Screening crystals of space group P-3m1 by elastic constant C33

Which of 11 crystals of space group P-3m1 gives an elastic constant C33 of 264.5 GPa? We accept results within 20.0 GPa. Calculations use SevenNet-0 in SevenNet, one candidate at a time. Earlier calculations cover the mean nearest-neighbour distance of each candidate. The values are collected in this table.

```
candidate   mean nearest-neighbour distance (Å)
Nb2VCN2                                    2.14
LuScO3                                     2.17
Ba2TiNbTe6                                 3.01
CrPdSb2                                    2.76
Cu5Au3Sn8                                  2.69
ScAlIn2O4                                  2.12
ZrMo3N4                                    2.20
Ca2PbH6                                    2.33
Sc3C2Br                                    2.38
Fe8CoNi3                                   2.39
LaLuAl2O6                                  1.95
```

The choice is guided by earlier results for crystals of space group P-3m1. They show that a larger mean nearest-neighbour distance mostly comes with a lower elastic constant C33.

The first candidate is LuScO3. Its elastic constant C33 comes out as 190.3 GPa. Since the value is too low, we look for a smaller mean nearest-neighbour distance. ScAlIn2O4 has 2.12 Å. It gives 255.4 GPa. This crystal meets the target of 264.5 GPa within the tolerance. We stop here, after two runs.